Calculations with PBE, performed in VASP 6.6.1, are used to determine the biaxial strain in the (001) plane at which InSn5 (F222) attains a mean nearest-neighbour distance of 3.0640 Å, to within 0.0008 Å. The set of settings at which calculations were possible is limited to -2, -1, 0, +1 and +2 %.

At +1 %, the initial run yields 3.0667 Å. The search has so far produced a value that is too high. As stretching a crystal usually moves its atoms apart, the next run is made at 0 %, which returns 3.0625 Å. The search ends without a suitable setting. Although 3.0640 Å lies between the results for 0 % and +1 %, which are adjacent among the available settings, both fall outside the tolerance. Of these, 0 % comes closest, giving 3.0625 Å, and a straight line between the two results would reach the target near +0.4 %.